Ga4P3N (Cm): setting the density through the choice of biaxial strain in the (010) plane

The aim was a density of 4.432 g/cm³ for Ga4P3N (Cm), to within 0.010 g/cm³, by adjusting the biaxial strain in the (010) plane. The calculations used PBE in VASP. Calculations can only be run at the following settings: -1.2, 0, +1.2 and +2.4 %.

At 0 %, the calculation gives 4.351 g/cm³.

Because stretching a crystal usually lowers its density, and the current value is too low, the appropriate next step is −1.2 %. The run there gives 4.426 g/cm³.

This lies within the tolerance, so the search ends here.